At what biaxial strain in the (010) plane does AlGaInN3 (Cm) reach a band gap of 2.072 eV, within 0.040 eV? I worked it out with HSE06@PBE calculations in GPAW 26.7.0. Before these calculations, the geometries had already been relaxed with PBE. I can only run the calculations at -2.4, -1.2, 0, +1.2 and +2.4 %, so the answer has to come from one of those settings.

At 0 % the first calculation gives 2.250 eV.
This is above the target, but one run isn't enough to know where to go, so the second run was at +2.4 %, giving 1.863 eV.
The straight line through the last two results hits the target around +1.1 %. The closest setting is +1.2 %, and that gives 2.062 eV.
That is within the tolerance, so I stopped there.